### Tuning the lattice parameter a of HfC (rock salt) through the share of Hf replaced by W

The aim of this part of the work was to locate the share of Hf replaced by W for which the lattice parameter a of HfC (rock salt) equals 4.605 Å within a tolerance of 0.004 Å. The calculations were carried out with PBEsol in VASP. Since runs are possible only at 0, 6.25, 12.5 and 25 %, the answer is restricted to these values.

An initial calculation at 12.5 % yields 4.563 Å. The result lies below the target. Because one run alone does not indicate the direction of change, we carried out a second calculation at 6.25 %, which yields 4.584 Å.

Although the change went the right way, it was too small, and the next calculation was therefore made further on, at 0 %. It yields 4.605 Å. This is close enough to the target of 4.605 Å to fall within the tolerance, which ended the search.

All calculations referred to in the preceding paragraphs are gathered in the table below, listed chronologically.

| share replaced (%) | a (Å) |
|---|---|
| 12.5 | 4.563 |
| 6.25 | 4.584 |
| 0 | 4.605 |